# Finding the biaxial strain in its plane that gives B2SbN (single layer) a chosen band gap

Suppose we need the band gap of B2SbN (single layer) to be 0.35 eV, within 0.01 eV. We find the biaxial strain in its plane that achieves this by calculating with r2SCAN in VASP at one setting after another. The calculations can only be run at the following settings: 0, +0.75, +1.5 and +2.25 %.

We begin at +1.5 % and obtain 0.42 eV. We are above the target. To learn which way to go, we need a second run, and at 0 % it gives 0.35 eV. This result meets the target within the tolerance, so we stopped the search at this point.